Finding the pressure that sets the Fermi velocity of ZnSiN2 (P-6m2)

Target: a Fermi velocity of 3.57 ×10⁵ m/s for ZnSiN2 (P-6m2), within 0.02 ×10⁵ m/s. Setting: pressure. Method: rev-vdW-DF2 in Quantum ESPRESSO 7.5. Calculations are available only at 0, 2, 4 and 8 GPa.

The search begins at 0 GPa, with a result of 3.42 ×10⁵ m/s. The search began at an end of the available settings. That result falls short of the target. The next candidate is 2 GPa, on the only side left. It yields 3.50 ×10⁵ m/s. The last two runs suggest, by a straight line, about 3.7 GPa. The closest setting we can use is 4 GPa. It yields 3.57 ×10⁵ m/s. This is within the tolerance of the target, so the search stops.